**Tuning the lattice parameter a of BaSrZr2O6 (R3m) by pressure**

Task: find the pressure at which BaSrZr2O6 (R3m) has a lattice parameter a of 5.777 Å ± 0.009 Å, using PBEsol in the unnamed code. No setting other than 0, 5, 10, 15 and 20 GPa can be run.

We start at 0 GPa and obtain 5.873 Å. The current result is too high. Because pressure usually shortens the lattice parameters, the step goes to 10 GPa. It gives 5.772 Å. The result is close enough to 5.777 Å, and the search ends here. By interpolation, the setting for exactly 5.777 Å is about 9.50 GPa.